In this example, the question is which of 10 crystals of space group P3m1 has a band gap of 0.595 eV, within 0.050 eV. We calculate the band gap for one candidate at a time, using HSE06 in PySCF. As a preparation step, all crystal structures were relaxed with PBEsol. The mean atomic mass of each candidate is already known, as listed in the table below.

```
candidate  mean atomic mass (u)
In3SbP2                      88
Cd4TeSeS2                    90
ZnCdHgTe3                   127
LiInS2                       46
CdHgTeSe                    130
CdPbTeSe                    132
Al2GaN3                      28
SiGe7                        67
Ga3As2P                      65
CdHgSeS                     106
```

What do earlier results for crystals of space group P3m1 tell us? Mostly, a higher mean atomic mass goes together with a smaller band gap, and we will let this guide the choice.

As a first try, Ga3As2P gives 1.546 eV. Because the result is too high, we choose In3SbP2, whose mean atomic mass of 88 u is higher. Its result is 0.000 eV. Because the result is too low, we choose SiGe7, whose mean atomic mass of 67 u is lower. Its result is 0.619 eV. Here we have found the crystal we wanted, after three runs.